Setting the volume per atom of HfTi3N4 (Cmmm) through the biaxial strain in the (001) plane

We want to know at which biaxial strain in the (001) plane the volume per atom of HfTi3N4 (Cmmm) comes to 9.736 Å³, give or take 0.020 Å³. The calculations were done with PBEsol in Quantum ESPRESSO. Keep in mind that we can run it at -1, 0, +1 and +2 %, and at no other setting.

I started at 0 %, which gave 9.871 Å³. Up to now the value is too high. It is known that stretching a crystal usually gives it more volume. Following that, the search moves on to -1 %, where the result is 9.739 Å³. That meets the target within the tolerance, so there was no need to go further. In all, the search used two runs.